**Finding the biaxial strain in the (110) plane that gives MgO (rock salt) a target volume per atom**

The target is a volume per atom of 9.9 Å³ for MgO (rock salt), with a tolerance of 0.1 Å³, and the setting to be varied is the biaxial strain in the (110) plane. The calculations are done with PBE in Quantum ESPRESSO. For this question, the available settings are -0.8, 0, +0.8 and +1.6 %. Runs at any setting in between cannot be made.

The search begins at 0 %, where the result is 9.6 Å³. So far the value is too low. Since stretching a crystal usually gives it more volume, the next setting should lie on the side that corrects this, and +1.6 % was chosen. It gave 9.9 Å³. This is within the tolerance, and the search ends here after two runs.